At which biaxial strain in the (10-10) plane does the density of ScAlN2 (R3m) reach 3.25 g/cm³, within 0.01 g/cm³? Calculations with PET-OMat-S in UPET answer this. The accessible settings are limited to -0.75, 0, +0.75 and +1.5 %.

Starting at 0 % gives 3.28 g/cm³.

With the value too high and given that stretching a crystal usually lowers its density, the next run uses +0.75 %. It gives 3.25 g/cm³.

The target 3.25 g/cm³ is met within the tolerance, which ends the search after two runs.